Exercise: a search through crystals of space group Pm for a chosen maximum zone-centre phonon frequency without LO shift

Which of 13 crystals of space group Pm has a maximum zone-centre phonon frequency without LO shift of 726.3 cm⁻¹, within 20.0 cm⁻¹? We calculate the maximum zone-centre phonon frequency without LO shift with SevenNet-l3i5 in SevenNet, one candidate at a time. The following table shows the volume per atom for all candidates, known from earlier calculations.

| candidate | volume per atom (Å³) |
|---|---|
| ZnCdCu2O4 | 13.126 |
| Mg3CdHg2Te6 | 35.841 |
| V2W3C2N3 | 9.889 |
| In3Ag5O4 | 19.278 |
| HfCoNi2Si4 | 13.751 |
| NbSi5SnC5 | 13.371 |
| Co2Ir2Si3Ge | 13.337 |
| Zn2Hg2Se3S | 26.214 |
| Si3Ge | 21.182 |
| Ni2PdIrSi4 | 13.520 |
| Ni3IrSi4 | 12.875 |
| Co2Pd2Si3Ge | 13.761 |
| NiPd2RuSi4 | 14.082 |

We pick candidates with one trend in mind. In earlier results for crystals of space group Pm, a larger volume per atom mostly came with a lower maximum zone-centre phonon frequency without LO shift.

We start with Co2Ir2Si3Ge. Its maximum zone-centre phonon frequency without LO shift is 400.3 cm⁻¹. That is too low, so the next candidate should have a smaller volume per atom: Ni3IrSi4, with 12.875 Å³. It gives 379.6 cm⁻¹. The result for Ni3IrSi4 is further off, although the rule of thumb said otherwise. This shows that the volume per atom does not tell the whole story. We go on. Since we are below the target, we move to a smaller volume per atom and try V2W3C2N3, with a volume per atom of 9.889 Å³. This gives 716.0 cm⁻¹. The result is within the tolerance, and this crystal is the one the search was after.